Which of 12 crystals of three elements has a net spin moment per atom outside the frozen 4f shells of 3.86 μB, within 0.10 μB? We answer this by calculating the net spin moment per atom outside the frozen 4f shells of one candidate after another with PBE+U in VASP. The volume per atom of each candidate is known from earlier calculations and is listed below.

| candidate | structure | volume per atom (Å³) |
|---|---|---|
| Eu2ErRh | Pnma | 31.42 |
| SmEuAl2 | Pbcm | 26.13 |
| Ho2Mn2O7 | Fd-3m | 11.35 |
| SmNiO3 | Pnma | 11.36 |
| TbCo7O12 | Im-3 | 9.20 |
| Gd2ErZn9 | R-3m | 18.52 |
| Gd2TbPd | Pnma | 28.72 |
| ErCr7O12 | Im-3 | 10.44 |
| Pm4GdAl15 | R-3m | 20.33 |
| ErFeO3 | Pnma | 11.35 |
| PrNiO3 | Pnma | 11.66 |
| SmVO4 | I4_1/amd | 14.51 |

Earlier results for crystals of three elements show that those with a larger volume per atom mostly have a larger net spin moment per atom outside the frozen 4f shells. This guides the choice of candidates.

We start with SmNiO3, which gives 0.20 μB. To raise the result, we select Gd2TbPd, with a larger volume per atom of 28.72 Å³. Its value is 3.83 μB. It is the crystal that was looked for, and the search ends here.